### How to find the share of Se replaced by S that gives Zn3CdTeSe3 (Pmm2) a wanted lattice parameter c

At which share of Se replaced by S does the lattice parameter c of Zn3CdTeSe3 (Pmm2) reach 11.968 Å, within 0.020 Å? We answer this with calculations using PBE in VASP. Runs are available at 0, 33.3, 66.7, 83.3 and 100 % and at no other settings.

We start at 83.3 % and get 11.592 Å. The value is below the target, but a single run does not show the direction. A second run at 66.7 % gives 11.678 Å. Drawing a straight line through the last two results, we expect the target near 11 %. We run at 0 %, the closest setting we can use, and get 11.965 Å. That result is close enough to 11.968 Å, and we can stop.